At which shear strain between [1-100] and [0001] does the minimum direct gap of Li8PbO6 (R-3) reach 4.201 eV, within 0.003 eV? I ran HSE06@PBE calculations in GPAW to find out. These runs start from structures that PBEsol had already relaxed. For this check, the available settings are 0, +2.25, +4.5 and +6.75 %, so the answer has to come from one of those.

Starting at 0 % gives 4.209 eV.

The value from the first run is too high, and that run used the end setting of the range. So the only settings worth trying are on the opposite side. With +2.25 % the result is 4.201 eV. That is within the tolerance, so the search stops here.